The volume per atom of crystals that contain oxygen and the search for a target value

We searched 9 crystals that contain oxygen for one with a volume per atom of 14.8 Å³, within 0.1 Å³. Each candidate was calculated in turn with MACE-MPA-0 in MACE 0.3.16.

Below, the candidates are listed with their known mean atomic mass.

| candidate | structure | mean atomic mass (u) |
|---|---|---|
| KLiNbBiO6 | R3 | 44 |
| NaScSi2O6 | C2/c | 22 |
| BaGeO3 | cubic perovskite | 52 |
| Hf3GeO8 | Pmmm | 61 |
| YScAl2O6 | Fm-3m | 28 |
| ZnO | zinc blende | 41 |
| LaTiBi2O6 | P3m1 | 70 |
| Ca3P2O8 | R-3m | 24 |
| ZnAg2SnO4 | P-3m1 | 58 |

For crystals that contain oxygen, earlier results show that the volume per atom is mostly larger where the mean atomic mass is higher. The search made use of this.

The first candidate is KLiNbBiO6. Its volume per atom is 13.8 Å³. The value is too low. The next candidate, ZnAg2SnO4, has a higher mean atomic mass of 58 u and gives 14.5 Å³. A straight line through the last two results points to a mean atomic mass near 64 u. The nearest candidate left is Hf3GeO8 (61 u), and it gives 12.1 Å³. For Hf3GeO8, the value went the wrong way. The mean atomic mass alone does not decide the result. To raise the result, we chose LaTiBi2O6, whose mean atomic mass is higher (70 u). This gives 14.8 Å³. The result lies within the tolerance. This crystal is the one sought for a target of 14.8 Å³, found after four runs.